This part asks at which pressure the volume per atom of MgHf2O5 (Cmcm) comes to 12.88 Å³, with a tolerance of 0.03 Å³. To answer this, calculations were run with PBEsol in VASP 6.6.1. It should be kept in mind that runs are possible only at 0, 2.5, 5 and 7.5 GPa.

The value at 0 GPa, the first setting tried, is 13.06 Å³. The current result is too high. From physics it is known that pressure lowers the volume per atom. Following this, the next run used 5 GPa and gave 12.68 Å³.

The last two results suggest, using a straight line, that the target lies at about 2.4 GPa. The run at 2.5 GPa, the nearest available setting, gives 12.87 Å³. Since this lies within the tolerance, no further runs are needed.